Which share of Sb replaced by Se gives TaNbSb2 (Imm2) a lattice parameter b of 3.6932 Å, to within 0.0030 Å? Calculations with PBEsol in VASP 6.6.1 are used to find out. Consider only 0, 5.56, 10 and 25 %, since runs at any other setting are not possible here.

The first run, at 25 %, gives 3.6459 Å. The first value is too low, and it was obtained at an end of the range. Only one direction is left. Setting 10 % gives 3.6790 Å. The line through the two most recent results meets the target at roughly 3.6 %. Rounded to an available setting, this is 5.56 %, giving 3.6914 Å. The result is within the tolerance of the target value, so no further run is needed. The search took three runs.